Which of these 10 crystals that contain aluminium has a minimum direct gap of 0.80 eV, within 0.09 eV? We find out by calculating one candidate after another with PBEsol in CP2K. Known beforehand, the mean atomic mass of the candidates:

```
candidate,structure,mean atomic mass (u)
Al4Sb2AsP,Cm,57
ScAl4InN6,P3m1,29
Al2B3N5,Cm,16
AlGa2As3,I-4m2,65
Al4AsP3,P-4m2,34
YAl4BN6,P3m1,24
Al2O3,Pnnm,20
AlIn2N3,I-4m2,50
ScAl2GaSe6,R3,64
ZrAl2PbO6,P4/mmm,45
```

Earlier results for crystals that contain aluminium show that those with a higher mean atomic mass mostly have a smaller minimum direct gap. That guides the choice here.

We start with ZrAl2PbO6, which gives 2.67 eV. The result is above the target, so we move to a higher mean atomic mass. ScAl2GaSe6 has 64 u and gives 0.85 eV. This crystal meets the condition, and the search ends here.